For FeMo3N4 (P2/m), the strain along [010] under uniaxial stress is sought at which the volume per atom equals 9.66 Å³ to within 0.01 Å³. The volume per atom is calculated with MACE-MPA-0 using MACE. Calculations could be carried out only at the following settings: -3, -1.5, 0, +1.5 and +3 %.

The series began at 0 %, with a result of 9.57 Å³. The present result is too low, and because stretching a crystal usually gives it more volume, the appropriate side of the range is clear. The next run, at +1.5 %, returned 9.64 Å³. The change was in the right direction but insufficient, so the setting was moved further, to +3 %. It gave 9.70 Å³. No available setting gives a result within the tolerance. The two settings on either side of the target of 9.66 Å³ are +1.5 % and +3 %, and the closer of them is +1.5 %, which gave 9.64 Å³. Linear interpolation between their results indicates a setting of about +2.0 %.